## Screening crystals of space group Cm that contain oxygen for a target density of states near the Fermi level

Here the candidates are 11 crystals of space group Cm that contain oxygen, and the target is a density of states near the Fermi level of 0.527 states/eV per atom within 0.020 states/eV per atom. We compute it with PBE in VASP for one crystal at a time.

Previous calculations have already given the volume per atom of all candidates, summarised below.

```
candidate  volume per atom (Å³)
MgZn2CuO4                  12.2
Cd2CuGeO4                  14.7
NbVWO6                     11.8
Zn3CuO4                    12.3
Ti2BiSbO6                  14.0
MnZnCd2O4                  14.8
ZnCuO2                     12.1
Mn2BiSbO6                  13.1
TaNb2CO2                   11.4
MgCuO2                     12.0
MgCu3O4                    11.8
```

What we know from crystals of space group Cm that contain oxygen is that a larger volume per atom tends to come with a lower density of states near the Fermi level. The choice of candidates follows from this.

We start with Zn3CuO4 and obtain 0.387 states/eV per atom. As the value falls short of the target, the next candidate is chosen with a smaller volume per atom. This is NbVWO6 (11.8 Å³), which yields 0.487 states/eV per atom. A linear estimate from the last two points suggests a volume per atom near 11.6 Å³. The closest remaining candidate is TaNb2CO2, at 11.4 Å³, which gives 0.513 states/eV per atom. So this is the crystal we were looking for.